## The Fermi velocity of crystals of the CsCl type and a search for a target value

Our candidates are 10 crystals of the CsCl type. The goal is a Fermi velocity of 3.096 ×10⁵ m/s, within 0.400 ×10⁵ m/s. Each calculation uses rSCAN in VASP 6.6.1 and covers one crystal. The geometry of each crystal was relaxed earlier, using PBEsol. For each candidate we already know the mean atomic mass. The table lists it.

| candidate | mean atomic mass (u) |
|---|---|
| GdGa | 113.5 |
| MnNi | 56.8 |
| GdZn | 111.3 |
| NiCu | 61.1 |
| CoSi | 43.5 |
| NbW | 138.4 |
| AlCo | 43.0 |
| SnPb | 163.0 |
| FeCo | 57.4 |
| GaIn | 92.3 |

Earlier results for crystals of the CsCl type show that those with a higher mean atomic mass mostly have a higher Fermi velocity. We use this to guide the choice.

We start with GdGa. The result is 5.339 ×10⁵ m/s. Too high. The next candidate should have a lower mean atomic mass. We choose GaIn, whose mean atomic mass is 92.3 u, and get 15.111 ×10⁵ m/s. This is further from the target than before, even though GaIn was chosen by the rule of thumb. Clearly the mean atomic mass is not the only thing that matters. We keep going. We are above the target. So we look for a lower mean atomic mass. AlCo, at 43.0 u, gives 3.300 ×10⁵ m/s. This is the crystal we were looking for.